This entry searches 12 crystals that contain yttrium for a band gap of 4.5 eV within 0.1 eV. Each candidate is calculated in turn with PW91 in SIESTA.

Earlier calculations provide the formation energy for all candidates, as shown here.

\begin{tabular}{lr}
\hline
candidate & formation energy (eV/atom) \\
\hline
YVO4 (I4\_1/a) & -3.12 \\
YTi2AgO6 (Pmn2\_1) & -2.82 \\
Y2Al5InN8 (R-3m) & -1.17 \\
CsKY2Cd2N4 (I-42m) & -0.58 \\
YSc2N3 (P-3m1) & -2.09 \\
Y2TaNbO8 (C2) & -3.43 \\
Y4AlPd4Bi (P4/m) & -0.91 \\
YTi2CuO6 (Pmn2\_1) & -2.85 \\
YAlN2 (R-3m) & -1.51 \\
Y2InN3 (P-3m1) & -1.31 \\
LiYTi2O6 (Pmn2\_1) & -3.19 \\
YScO3 (R3c) & -3.67 \\
\hline
\end{tabular}

The candidates are crystals that contain yttrium. Earlier results for crystals that contain yttrium indicate that a higher formation energy mostly comes with a smaller band gap, and this guides which candidate is tried.

1. A first calculation for CsKY2Cd2N4 yields 0.3 eV.
2. Too low: the search moves to a lower formation energy, choosing YScO3 (−3.67 eV/atom). The result is 4.5 eV.

The value lies within the tolerance, so this crystal is the answer to the search.